## Target electron affinity within films that contain sulfur

Among 8 films that contain sulfur, the search looks for an electron affinity of 2.100 eV, within 0.070 eV. Each candidate is calculated in turn with PBE in VASP 6.6.1. Earlier calculations give the following mean nearest-neighbour distance for the candidates.

```
candidate         crystal structure    film  mean nearest-neighbour distance (Å)
MgCd2SeS2(11-20)               P3m1   4.2 Å                                2.459
YFeAsS(100)                  P4/nmm   4.4 Å                                2.474
Pb4SeS3(10-10)                 R-3m   3.7 Å                                2.685
Mg4CdS5(11-20)                  R3m   8.1 Å                                2.413
MgS(001)                  rock salt  15.7 Å                                2.576
BaSnS2(010)                  P2_1/c  18.7 Å                                2.733
La4S5O(010)                      Cm   8.6 Å                                2.601
SrS(110)                  rock salt  12.8 Å                                2.935
```

Among films that contain sulfur, a larger mean nearest-neighbour distance has mostly gone with a smaller electron affinity in earlier results, and the choice follows this.

For MgS(001), the first candidate, the result is 2.727 eV. That is too high, so a crystal with a larger mean nearest-neighbour distance is next: Pb4SeS3(10-10), at 2.685 Å. It gives 3.562 eV. Against the rule of thumb, Pb4SeS3(10-10) moved the result away from the target, so mean nearest-neighbour distance alone does not decide. The search continues. We need a lower value, so we choose SrS(110) with its larger mean nearest-neighbour distance of 2.935 Å. It gives 1.950 eV. Below the target. A smaller mean nearest-neighbour distance is tried with BaSnS2(010) (2.733 Å), which gives 2.117 eV. This is the crystal the search was for, and no further candidate is checked.